Using PET-OMat-S in UPET 0.3.1, the biaxial strain in the (0001) plane is varied until the density of SrCu5 (P6/mmm) lies within 0.020 g/cm³ of 6.872 g/cm³. The available settings were limited to 0, +1.5, +3 and +4.5 %.

At 0 %, the first run yields 6.977 g/cm³. With the value too high, the choice of the next setting follows from the fact that stretching a crystal usually lowers its density. It is +3 %, with a result of 6.757 g/cm³. A straight line through the last two runs reaches the target at about +1.4 %. The nearest available setting is +1.5 %, which gives 6.865 g/cm³. This is within the tolerance, and the search ends after three runs.